I looked for the biaxial strain in its plane that brings the film height of ZrTiSe4 (single layer) to 3.200 Å, within 0.005 Å, using PBEsol in VASP and trying one setting after another. Runs are possible only at -1, 0, +1 and +2 %, so that is the set of settings to choose from.

At +1 %, the first calculation came out at 3.171 Å. Since the result was too low and one point alone gives no direction, I added a run at +2 %, which came out at 3.130 Å. A linear estimate from the last two runs gives roughly +0.3 %, and since 0 % is the nearest available setting, I ran that and obtained 3.203 Å. Since this lies within the tolerance, the search was complete after three runs.

To keep things in one place, I have collected all of those runs below, in the order they were made.

| strain (%) | height (Å) |
|---|---|
| 1 | 3.171 |
| 2 | 3.130 |
| 0 | 3.203 |